Among 12 crystals that contain gallium, you look for a refractive index of 2.624, with a tolerance of 0.020. The calculations run one by one in the unnamed code with PBE.

The following table shows, for each candidate, the band gap that earlier calculations report.

| candidate | structure | band gap (eV) |
|---|---|---|
| GaN | wurtzite | 1.7 |
| ZnAlGaSe4 | I-4 | 1.8 |
| Sc3Al2GaN6 | R3 | 2.7 |
| ZnGa2Se4 | I-4 | 1.4 |
| CsGaF4 | I-4m2 | 5.6 |
| Sc3GaIn2N6 | R3 | 1.6 |
| Sc3GaB2N6 | Cm | 2.4 |
| Al2GaInN4 | P-4m2 | 1.6 |
| Sc3AlGaN5 | R3m | 0.8 |
| Sc2AlGaN4 | Cm | 1.0 |
| GaCuO2 | P6_3/mmc | 0.8 |
| ScAl3Ga2N6 | P3m1 | 2.8 |

Earlier results for crystals that contain gallium show that a larger band gap mostly goes with a lower refractive index. We use this to choose the next candidate.

The first candidate is ScAl3Ga2N6, and its refractive index comes out as 2.338.

That is too low, so the next candidate has a smaller band gap: ZnAlGaSe4, with 1.8 eV. It gives 2.633.

The value is close enough to 2.624, so this crystal is the answer.